Using PBEsol in the unnamed plane-wave code, I searched for the share of Se replaced by P that brings the density of states near the Fermi level of ThMnSe3 (Cmcm) to 0.250 states/eV per atom, within 0.010 states/eV per atom. Runs can be done at 0, 5.56, 8.33 and 16.67 % and at no other setting.

My first run was at 16.67 %. It gave 0.491 states/eV per atom.

The first run, made at the limit of the available settings, produced a value that was too high. All remaining candidates therefore lay on one side of it, and of these I took 5.56 %, which gave 0.356 states/eV per atom.

Since the last step helped but fell short, I moved on to 0 %, which gave 0.246 states/eV per atom.

Since this lies within the tolerance, no further runs were needed. The search took three runs in total.